**Finding the pressure that gives ZrTiSi4 (Amm2) a chosen lattice parameter a**

Our goal: tune the pressure until the lattice parameter a of ZrTiSi4 (Amm2) comes to 3.6052 Å, to within 0.0020 Å. Each run is a CHGNet 0.3.0 calculation done in the chgnet package. Keep in mind that runs are possible only at 0, 4, 8 and 12 GPa, and at no other setting.

At 0 GPa, our first calculation comes out at 3.6170 Å. The result is too high. It helps to recall that pressure usually shortens the lattice parameters. Following that, we try 8 GPa, which gives 3.5882 Å.

A straight line through the last two runs reaches the target at about 3.3 GPa. The nearest setting we can use is 4 GPa, and it gives 3.6061 Å. Close enough, so no further runs are needed.